Among 14 crystals of three elements, the one with a minimum direct gap of 2.07 eV, within 0.20 eV, is sought. The minimum direct gap is calculated for one candidate at a time, with HSEsol in VASP. The crystal structures were relaxed beforehand with PBEsol. This is a different method. For each candidate, the mean atomic mass is known in advance. The values are as follows.

```
candidate              mean atomic mass (u)
BaBrF (P4/nmm)                        78.74
OsSbSe (P2_1/c)                      130.32
In2AsP (R3m)                          83.88
Zn5TeS4 (I-4m2)                       58.27
ScGaN2 (P-4m2)                        35.67
PbSeO3 (P2_1/m)                       66.83
Li3ICl2 (I4/mmm)                      36.44
Zr3TiO8 (P-43m)                       37.46
NaTa3O8 (Pmmn)                        57.82
Al3InN4 (P3m1)                        31.47
In2CdTe4 (I-4)                       121.78
TiGe2O6 (C2)                          32.12
AlPS4 (I-4)                           31.03
ZrCoBi (half-Heusler)                119.71
```

It has been found for crystals of three elements that, where the mean atomic mass is higher, the minimum direct gap is mostly smaller. This guides the search. A first calculation is made for ZrCoBi. It gives 2.43 eV. The result is too high. A higher mean atomic mass is therefore sought. OsSbSe is chosen (130.32 u), and it gives 2.00 eV. The crystal sought has therefore been found.